Calculations with PET-OMat-S in UPET 0.3.1 are run on one candidate at a time to find which of 14 crystals that contain hafnium has a mean nearest-neighbour distance of 2.27 Å, within 0.03 Å. For every candidate, the mean atomic mass is known in advance and is listed in the following table.

\begin{tabular}{lrr}
\hline
candidate & structure & mean atomic mass (u) \\
\hline
Hf2FeCuO6 & R3 & 57 \\
Ba2HfTiO6 & P4/mmm & 60 \\
Hf3Co3SiGe2 & P-62m & 98 \\
ZrHf2GeO8 & P2 & 54 \\
HfPd3 & Cu3Au type & 124 \\
Hf2VN3 & P-3m1 & 75 \\
HfTiV2O8 & P2 & 38 \\
ZrHf3Si4 & Pmm2 & 92 \\
Hf2GaSi & Pmn2\_1 & 114 \\
HfTiSi3Ge & Cm & 64 \\
HfPd6Si3Ge3 & P-6m2 & 86 \\
HfNb3S8 & I-42m & 59 \\
HfMoSi & Pnma & 101 \\
Hf3SnO8 & Immm & 65 \\
\hline
\end{tabular}

Earlier results for crystals that contain hafnium show that those with a higher mean atomic mass mostly have a larger mean nearest-neighbour distance, and this guided the choice of candidates.

For ZrHf2GeO8, the first crystal tried, the result is 1.99 Å. That result is too low, so the next candidate is a crystal with a higher mean atomic mass: Hf2VN3, whose mean atomic mass is 75 u. It gives 2.19 Å. A straight line through the last two results puts the target at a mean atomic mass of about 83 u. Of the candidates left, HfPd6Si3Ge3 comes closest, with 86 u, and gives 2.53 Å. The search ended after three runs without a match. Taken together, the results so far and the rule that guided the search point to a crystal with a mean atomic mass between 75 u and 86 u, but none of the untried candidates falls in that range. The closest result was that of Hf2VN3, at 2.19 Å.